### Pb4TeSeS2 (P2/m) and its density: a scan of biaxial strain in the (001) plane

The aim is to find the biaxial strain in the (001) plane at which the density of Pb4TeSeS2 (P2/m) reaches 7.73 g/cm³, to within 0.01 g/cm³. This is determined from calculations with PBE in VASP 6.6.1. The settings open to calculation are limited to -1.5, -1, -0.5 and 0 %.

The first run, at 0 %, gives 7.65 g/cm³.
At this stage the result is too low. It is known that stretching a crystal usually lowers its density, so the search moved to -0.5 %, which gave 7.69 g/cm³.
A straight line through the last two runs reaches the target at about -1.00 %. The nearest available setting is -1 %, which gives 7.73 g/cm³.
That is close enough to the target of 7.73 g/cm³, and the search stops after three runs.